Among 14 crystals that contain oxygen, we seek one with a mean nearest-neighbour distance of 1.3726 Å within 0.0100 Å. The calculations use PBEsol as implemented in VASP 6.6.1, one candidate at a time.

The following table gives the known mean atomic mass for all candidates.

```
candidate,mean atomic mass (u)
HfTiCd2O6 (R3),54.72
CrFeO3 (R32),31.17
ZrTiPb2O6 (I4mm),64.95
Rh2O3 (R-3c),50.76
Hf2ZnO5 (Cmcm),62.79
ZrHfGe2O8 (P422),45.25
CO2 (P4_32_12),14.67
Nd2AlGaO6 (R-3),48.12
Ba2VInO6 (P4/mmm),53.64
Ba2LuAg3O6 (P4/mmm),72.44
Ga3InCd2O8 (R-3m),48.34
LaSc2BiO6 (R3),53.38
HfTi2MoO8 (Pmmm),41.51
Zn3SnO4 (Cm),47.36
```

Among crystals that contain oxygen, those with a higher mean atomic mass mostly have a larger mean nearest-neighbour distance, according to earlier results. The search uses this trend. The search begins with ZrHfGe2O8. Its mean nearest-neighbour distance is 1.8589 Å. The result is too high. We therefore pick a crystal with a lower mean atomic mass: CrFeO3, at 31.17 u. It gives 1.9231 Å. CrFeO3 departs from the expected trend. Its result lies further from the target. Other factors besides the mean atomic mass must matter. Since the value is above the target, we try CO2, with a lower mean atomic mass of 14.67 u. This gives 1.3742 Å. The search is complete after three runs, as this crystal meets the target within the tolerance.